### Search over pressure for the density of Nb5MoB3C3 (P3m1)

Goal: find the pressure at which the density of Nb5MoB3C3 (P3m1) reaches 7.52 g/cm³, within 0.01 g/cm³. Calculated with r2SCAN in VASP. We can compute at 0, 2.5, 5 and 7.5 GPa and at no other settings.

Started at 7.5 GPa. Result: 7.72 g/cm³. So far the value is too high. We know that pressure raises the density. That points to 5 GPa, which gives 7.66 g/cm³. From a straight line through the last two results: about -0.8 GPa. Nearest setting, 0 GPa, gives 7.52 g/cm³. This meets the target of 7.52 g/cm³. Done after three runs.